**Finding a set minimum direct gap among crystals with the wurtzite structure**

Target: a minimum direct gap of 1.643 eV, within 0.300 eV. Candidates: 15 crystals with the wurtzite structure. Each is calculated in turn with G0W0@PBEsol in VASP. Before these calculations, all structures had been relaxed with PBEsol. Known mean atomic mass for each candidate:

```
candidate,mean atomic mass (u)
LiI,66.92
BN,12.41
InP,72.90
ZnTe,96.49
BP,20.89
BAs,42.87
AlP,28.98
SnC,65.36
CdS,72.23
GaP,50.35
MgO,20.15
BeS,20.54
BeO,12.51
GaN,41.87
AlAs,50.95
```

For crystals with the wurtzite structure, earlier results indicate that the minimum direct gap is mostly smaller where the mean atomic mass is higher. The search uses this to decide which candidate to try.

Run 1 is MgO. Its minimum direct gap comes out as 5.683 eV.

Too high, so the search moves to a higher mean atomic mass. AlAs has 50.95 u and gives 2.545 eV.

Linear estimate: a mean atomic mass of about 59.80 u. Nearest remaining candidate: SnC, with 65.36 u. Result: 1.568 eV.

That matches 1.643 eV. Search done after three runs.